Progress on matching a set maximum zone-centre phonon frequency without LO shift among crystals that contain rubidium

We have been working through 14 crystals that contain rubidium to find one with a maximum zone-centre phonon frequency without LO shift of 295.1 cm⁻¹, within 20.0 cm⁻¹, by calculating the maximum zone-centre phonon frequency without LO shift of each candidate in turn with PBE in the unnamed code.

The following table lists the candidates together with their mean atomic mass, known in advance.

\begin{tabular}{lr}
\hline
candidate & mean atomic mass (u) \\
\hline
RbCd2AsSe (I-4m2) & 92.84 \\
Rb5AgSe3 (P-62m) & 85.79 \\
RbMg2AsSe (I-4m2) & 57.59 \\
Cs3RbPt2Cl12 (P-4m2) & 72.21 \\
Cs2RbF3 (I4/mmm) & 68.05 \\
Rb2MoCl6 (Fm-3m) & 53.29 \\
RbLiTa2O6 (R32) & 55.03 \\
RbNiCl3 (P6\_3/mmc) & 50.10 \\
RbF (rock salt) & 52.23 \\
Rb3Na2Br5 (I4/mmm) & 70.19 \\
RbZn2AsSe (I-4m2) & 74.02 \\
RbGaF4 (I-4m2) & 38.53 \\
Rb2SnCl6 (Fm-3m) & 55.82 \\
RbAu (CsCl type) & 141.22 \\
\hline
\end{tabular}

For crystals that contain rubidium, previous results indicate that the maximum zone-centre phonon frequency without LO shift tends to be lower where the mean atomic mass is higher, and the choice of the next candidate followed this trend.

The first candidate was RbAu, whose maximum zone-centre phonon frequency without LO shift came out as 60.4 cm⁻¹. The result was too low. We therefore chose a candidate with a lower mean atomic mass, Rb5AgSe3 with 85.79 u, and obtained 146.1 cm⁻¹. As that fell short of the target, Cs2RbF3 followed, a crystal with a lower mean atomic mass (68.05 u), and it gave 187.1 cm⁻¹. That was lower than wanted, so the search continued with RbLiTa2O6, which has a lower mean atomic mass at 55.03 u. Its result was 888.0 cm⁻¹. This is too high, so we turned next to a crystal with a higher mean atomic mass, namely RbMg2AsSe, whose mean atomic mass is 57.59 u. It gave 308.6 cm⁻¹. That matches the target of 295.1 cm⁻¹, and the search was complete.